### Searching crystals of two elements for a chosen minimum optical phonon frequency

The question here is which of 12 crystals of two elements has a minimum optical phonon frequency of 72.29 cm⁻¹, within 2.00 cm⁻¹. The minimum optical phonon frequency is calculated one candidate at a time with MACE-MPA-0 in MACE 0.3.16.

From previous calculations, the mean nearest-neighbour distance is known for all of the candidates. These values are collected in the table.

```
candidate	structure	mean nearest-neighbour distance (Å)
Hg2Sn	antifluorite	3.068
Nb3Pd4	I4/mmm	2.732
CaPt2	cubic Laves	2.878
GaNi3	Cu3Au type	2.532
Al7Ni	C2/m	2.679
Pd4Mo	I4/m	2.750
ReW3	P4_2/mmc	2.587
Si5Sn	P3m1	2.407
ZrO2	rutile	2.130
TaW3	Pm-3n	2.632
GaN	R-3m	1.755
In3O4	Fd-3m	2.239
```

Earlier results for crystals of two elements show that those with a larger mean nearest-neighbour distance mostly have a lower value of the minimum optical phonon frequency. This was used to guide the choice of candidates.

The first calculation is for GaNi3 and gives 158.14 cm⁻¹. The result lies above the target, so Hg2Sn is tried next, as its mean nearest-neighbour distance is larger (3.068 Å). It gives 51.32 cm⁻¹. The last two results give a straight line. The target lies at a mean nearest-neighbour distance of about 2.963 Å. Of the candidates left, CaPt2 is closest (2.878 Å). It gives 72.18 cm⁻¹. With this value inside the tolerance, this crystal is the one that was looked for.